**Finding the biaxial strain in the (0001) plane that gives Fe3Sn (P6_3/mmc) a chosen mean nearest-neighbour distance**

The task: find the biaxial strain in the (0001) plane at which Fe3Sn (P6_3/mmc) has a mean nearest-neighbour distance of 2.5512 Å, within 0.0010 Å. We calculate with PET-OMat-S in UPET 0.3.1. Runs are available at -0.5, 0, +0.5 and +1 % and at no other setting, so the answer must be one of these.

The first run, at 0 %, gives 2.5490 Å. The value so far is too low. Since stretching a crystal usually moves its atoms apart, we move to +0.5 %, which gives 2.5543 Å. We find no setting within the tolerance. The results for 0 % and +0.5 % enclose the target, 2.5512 Å, and 0 % lies closest at 2.5490 Å. Drawing a straight line between the two, we estimate the target at about +0.21 %.